Among crystals that contain hafnium: a crystal with a target maximum zone-centre phonon frequency without LO shift

A maximum zone-centre phonon frequency without LO shift of 418.92 cm⁻¹ is wanted, within 20.00 cm⁻¹. The candidates are 15 crystals that contain hafnium. Each is calculated in turn, with PET-OMat-S in UPET 0.3.1.

The bulk modulus of each candidate is known from earlier calculations. The values are listed below.

| candidate | bulk modulus (GPa) |
|---|---|
| HfTi3AlN3 (P-6m2) | 185 |
| ZrHf2CN2 (P-3m1) | 240 |
| YHfFe4 (F-43m) | 91 |
| Zr3Hf2Pb (P-6m2) | 93 |
| Zr2Hf3CrN6 (P2/m) | 247 |
| Hf4AlN3 (P6_3/mmc) | 189 |
| HfNb3Si4 (Pm) | 178 |
| HfNbW2C3 (R3m) | 264 |
| HfAlCu2 (P4mm) | 124 |
| ZrHfTi2N2 (Cmmm) | 186 |
| HfCrCN (R3m) | 222 |
| Hf2Ti2NbN5 (R3m) | 266 |
| Zr2HfWSi4 (Pm) | 158 |
| HfNbSiGe (Pmmm) | 137 |
| HfVO4 (P-42_1m) | 214 |

It has been found for crystals that contain hafnium that, where the bulk modulus is higher, the maximum zone-centre phonon frequency without LO shift is mostly higher as well. This guides the search.

A first calculation is made for Hf2Ti2NbN5. It gives 546.49 cm⁻¹. The result is too high. A lower bulk modulus is therefore sought. HfCrCN is chosen (222 GPa), and it gives 657.83 cm⁻¹. The result for HfCrCN moved away from the target. This goes against the rule of thumb. So the bulk modulus is not all that counts. The search is continued. As the value is too high, the next candidate should have a lower bulk modulus. For HfNbSiGe, with 137 GPa, the calculation gives 332.73 cm⁻¹. The target is placed at a bulk modulus of about 160 GPa by a straight line. The nearest candidate left is Zr2HfWSi4, with 158 GPa. It gives 406.00 cm⁻¹. This crystal meets the requirement. The search is finished after four runs.